Candidates from a set of 14 crystals that contain cobalt are calculated one at a time with PBEsol in Quantum ESPRESSO, until one shows a formation energy of -0.622 eV/atom within 0.030 eV/atom.

The following table gives the mean nearest-neighbour distance of each candidate as obtained in earlier calculations.

| candidate | structure | mean nearest-neighbour distance (Å) |
|---|---|---|
| Co2Ni2RuSi10 | R3m | 2.30 |
| Al2CoCu | R3m | 2.47 |
| ZnCo2S4 | spinel | 2.24 |
| CoMoSi4 | P4/mmm | 2.39 |
| FeCoAu | Pmm2 | 2.50 |
| Co2Ni2Pt | R3m | 2.46 |
| Co3RuSi4 | R3 | 2.31 |
| FeCo3 | Cu3Au type | 2.47 |
| Fe5CoNi2B8 | Pm | 1.95 |
| V3Co2RuSi3 | Imm2 | 2.33 |
| MnFe3CoPd3 | P-4m2 | 2.60 |
| CoNiPd2 | P-6m2 | 2.58 |
| CoPdSi4 | P4/mmm | 2.34 |
| Co3Si2 | P-6m2 | 2.25 |

The choice follows a trend from earlier results for crystals that contain cobalt: those with a larger mean nearest-neighbour distance mostly show a higher formation energy.

A first calculation for V3Co2RuSi3 gives -0.259 eV/atom. This is too high, so we turn to a crystal with a smaller mean nearest-neighbour distance: Co3Si2, with 2.25 Å, gives -0.379 eV/atom. Since the result is too high, the next candidate has a smaller mean nearest-neighbour distance. For ZnCo2S4 (2.24 Å), we obtain -0.614 eV/atom. This crystal meets the requirement, and no further candidates need checking.